# Search over pressure for a target lattice parameter a of Nd2TiZnO6 (P4/mmm)

The task is to find the pressure at which Nd2TiZnO6 (P4/mmm) has a lattice parameter a of 3.870 Å, within 0.006 Å. The calculations use rigid-ion Morse in LAMMPS 22 Jul 2025. Runs are possible only at 0, 5, 10 and 15 GPa.

The search starts at 0 GPa. The result is 3.922 Å. So far the value is too high. It is known that pressure usually shortens the lattice parameters. This points to 5 GPa as the next setting. The result is 3.886 Å. That moved toward the target but stopped short. A run further on, at 10 GPa, gives 3.856 Å. Neither 5 GPa nor 10 GPa gives a result within the tolerance. They are neighbours, and 3.870 Å lies between their results. The nearest is 10 GPa, with 3.856 Å. A straight line between the two reaches the target at about 7.7 GPa.